### The pressure at which AlNi (CsCl type) reaches a chosen Fermi velocity

The Fermi velocity of AlNi (CsCl type) depends on the pressure, and the task is to find the setting at which it equals 7.393 ×10⁵ m/s within 0.010 ×10⁵ m/s. All calculations use PBE in SIESTA 5.4.2. The calculations are possible at the settings 0, 4, 8 and 12 GPa and at no others.

The first calculation, at 0 GPa, gives 7.223 ×10⁵ m/s. The search began at one of the two extreme settings, and the value obtained there was too low. This leaves only the settings on a single side as options, and 4 GPa was run next. It gave 7.303 ×10⁵ m/s.

A linear estimate from the last two points puts the target at roughly 8.5 GPa. The next run is therefore made at 8 GPa, the nearest available setting, and gives 7.387 ×10⁵ m/s. With this result the target of 7.393 ×10⁵ m/s is met within the tolerance, and the search ends.